For ZrHf5 (P-6m2), which thickness of a film with (11-20) faces gives a mean nearest-neighbour distance of 2.996 Å within 0.002 Å? Calculations with PBEsol in the unnamed plane-wave code decide. Only the settings 4.7, 6.3, 7.9 and 9.5 Å are available for calculation.

The first run is at 4.7 Å and gives 2.949 Å. The starting setting was at one end of the range, and it fell short. Hence only settings on the opposite side are left, and 7.9 Å is tried next, giving 2.985 Å. The step helped but fell short. Going further, to 9.5 Å, gives 2.996 Å. The result lies within the tolerance around the target 2.996 Å. The search stops after three runs.

Table of runs, in the order performed:

```
thickness (Å)  mean nearest-neighbour distance (Å)
4.7                                          2.949
7.9                                          2.985
9.5                                          2.996
```